What biaxial strain in the (100) plane brings the mean nearest-neighbour distance of ZrTaNb4N6 (C2/m) to 2.196 Å? We accept anything within 0.001 Å and find it with r2SCAN calculations in VASP. Keep in mind that runs are possible only at -1, 0, +1 and +2 %, and at no other setting.

At -1 %, our first calculation comes out at 2.190 Å. Here the physics tells us where to go: stretching a crystal usually moves its atoms apart. Our value is too low, so we step to 0 % and get 2.196 Å. This result is close enough to the target of 2.196 Å, which ends the search.